Calculations with HSE06 in VASP determine at which share of Te replaced by Se the mean nearest-neighbour distance of AlAgTe2 (I-42d) reaches 2.672 Å, to within 0.010 Å. No setting other than 0, 50, 75 and 100 % can be run.

The first run, at 50 %, gives 2.543 Å. This is too low, and a single run does not show which way to go. A second run at 75 % gives 2.494 Å.

Wrong direction. The run at 0 %, on the other side, gives 2.675 Å. This is within the tolerance, so the search ends.